Screening films with (100) faces that contain arsenic for a target electron affinity

Out of 8 films with (100) faces that contain arsenic, we want the one with an electron affinity of 3.68 eV, within 0.05 eV. Calculations use PBE in GPAW 26.7.0 and treat one candidate at a time. The table below lists the band gap for each candidate, taken from earlier calculations.

| candidate | crystal structure | film | band gap (eV) |
|---|---|---|---|
| Al2AsP(100) | P-4m2 | 6.0 Å | 0.363 |
| In2AsP(100) | Pmn2_1 | 4.3 Å | 1.689 |
| Al2GaSbAs2(100) | I-4m2 | 4.2 Å | 1.194 |
| Al2InAs2P(100) | Imm2 | 6.1 Å | 0.450 |
| Ga3SbAs2(100) | I-4m2 | 8.4 Å | 0.666 |
| GaInSbAs(100) | Pmm2 | 6.6 Å | 0.147 |
| Al3SbAs2(100) | I-4m2 | 4.2 Å | 1.438 |
| Al2GaAs3(100) | I-4m2 | 4.1 Å | 1.793 |

Earlier results for films with (100) faces that contain arsenic show that those with a larger band gap mostly have a smaller electron affinity. We use this to decide which candidate to try next.

1. Starting with Al2AsP(100), we find an electron affinity of 5.10 eV.
2. That is too high, so the next candidate has a larger band gap: In2AsP(100), with 1.689 eV. It gives 3.57 eV.
3. From the last two results, a linear estimate gives a band gap of about 1.594 eV. Among the crystals not yet calculated, Al3SbAs2(100) is closest with 1.438 eV. Its result is 3.68 eV.

This is the crystal that meets the target of 3.68 eV, so the search is complete.